### Which strain along [100] under uniaxial stress gives the wanted mean nearest-neighbour distance for Zr2HfTiN4 (Pmm2)

I looked for the strain along [100] under uniaxial stress at which Zr2HfTiN4 (Pmm2) has a mean nearest-neighbour distance of 2.212 Å, within 0.001 Å. The runs used PBE in Quantum ESPRESSO. The calculations can only be done at -1.5, -0.75, 0, +0.75 and +1.5 %, so those are the values to pick from.

First I tried 0 %. The result was 2.222 Å.

We are too high at this point. It is known that stretching a crystal usually moves its atoms apart. That points to -0.75 %, which gives 2.217 Å.

Drawing a straight line through the last two points gives about -1.50 %. The closest I could run was -1.5 %, which gave 2.212 Å.

This lies within the tolerance of the target. The search took three runs.